The strain along [0001] under uniaxial stress required for a target uniaxial stress of GeSn4C3 (P3m1)

The uniaxial stress of GeSn4C3 (P3m1) should reach -0.74 GPa, within 0.10 GPa. The strain along [0001] under uniaxial stress needed for this is found from rev-vdW-DF2 calculations in VASP 6.6.1. Calculations are available only at the following settings: -1.5, -0.75, +0.75 and +1.5 %.

At +1.5 %, the first run yields 0.76 GPa.
Because more stretching needs more tensile stress and the value so far is too high, +0.75 % is the setting to try next. It gives 0.35 GPa.
The last two runs, joined by a straight line, meet the target at about -1.24 %. The run at -1.5 %, the nearest available, gives -1.78 GPa.
A straight line through the two latest runs gives about -0.40 %. Rounded to the nearest setting, -0.75 %, the run yields -0.73 GPa.
The target of -0.74 GPa is thus met within the tolerance, and the search stops here.